The task is to pick, from 11 crystals that contain magnesium, one with a Debye temperature of 240.35 K, allowing 10.00 K either way. The Debye temperature of each candidate is calculated with MACE-MPA-0 in MACE, one at a time. For each candidate, the volume per atom is known from previous calculations. These values are collected here.

| candidate | structure | volume per atom (Å³) |
|---|---|---|
| MgRh | CsCl type | 15.40 |
| MgZn2CdTe4 | Cm | 32.78 |
| MgGeN2 | R3m | 12.51 |
| MgCu7O8 | Pm | 11.67 |
| LaMg | CsCl type | 31.16 |
| MgZn4CdO6 | Cmmm | 10.76 |
| MgZnCd2S3O | Pm | 22.00 |
| BaLi2MgAs2O8 | P-3 | 12.49 |
| MgCuSeS | P3m1 | 22.41 |
| Mg3CdTe3S | Pmm2 | 32.04 |
| MgGePN | P3m1 | 16.75 |

Earlier results for crystals that contain magnesium show that those with a larger volume per atom mostly have a lower Debye temperature. We used this to guide our choice of candidates. Our first choice is BaLi2MgAs2O8, with a calculated Debye temperature of 476.06 K. That is too high. The next candidate should have a larger volume per atom, so we choose Mg3CdTe3S, with 32.04 Å³, and obtain 201.96 K. From a linear estimate based on the last two results, a volume per atom of about 29.30 Å³ should reach the target. The best match left is LaMg, at 31.16 Å³, which gives 240.48 K. With this result the crystal meets the requirement, and the search stops.